MgGa2SiO6 (P-6m2): band gap against pressure

Question: at which pressure does the band gap of MgGa2SiO6 (P-6m2) reach 0.825 eV, within 0.010 eV? We answer this with PBEsol calculations in VASP 6.6.1. Runs are only possible at 0, 1.5, 3 and 4.5 GPa.

Starting point: 0 GPa. This gives 0.785 eV. The opening run used one end of the settings. Its value is below what we want. Only the settings on one side can help now. With 1.5 GPa, the result is 0.858 eV. The search ends without a match. The target, 0.825 eV, falls between the results for the neighbouring settings 0 GPa and 1.5 GPa. Both miss it by more than the tolerance. 1.5 GPa comes closest, at 0.858 eV. Interpolating linearly gives about 0.8 GPa.